This search looked for a crystal among 12 crystals of four elements whose mean nearest-neighbour distance was 2.061 Å to within 0.030 Å. Each candidate was calculated separately with PBE in VASP 6.6.1.

The table below gives the known mean atomic mass of each candidate.

```
candidate	structure	mean atomic mass (u)
Hf2SiGeO8	Cm	49
AlIn3Sb3As	Pmmm	101
HfInN2F	P-6m2	68
ZrMn2SnO6	R3	42
Gd2YSbC	P4/mmm	107
NbWSiC	R3m	79
Hf2SiGeO8	Cmm2	49
ZrTi2TaSi8	C222	49
Si3SnPbC3	Pmm2	56
TaCr2CN2	Amm2	54
Ca6SnPbO2	Fm-3m	60
CrSbPO	P4/nmm	55
```

Earlier results for crystals of four elements showed that those with a higher mean atomic mass mostly had a larger mean nearest-neighbour distance. This guided the choice of candidates.

The first candidate was Gd2YSbC, with a mean nearest-neighbour distance of 2.655 Å. The result was above the target, so the next candidate had a lower mean atomic mass. This was HfInN2F (68 u), which gave 2.138 Å. The last two results, joined by a straight line, suggested a mean atomic mass of about 62 u. The next run was therefore for Ca6SnPbO2, at 60 u, and gave 2.633 Å. Contrary to the rule of thumb, Ca6SnPbO2 moved the result away from the target. This showed that mean atomic mass alone did not decide the outcome, and the search went on. Being too high, the value called for a crystal with a lower mean atomic mass. ZrMn2SnO6, at 42 u, was chosen and gave 2.077 Å. This crystal was accepted as the one sought, which ended the search.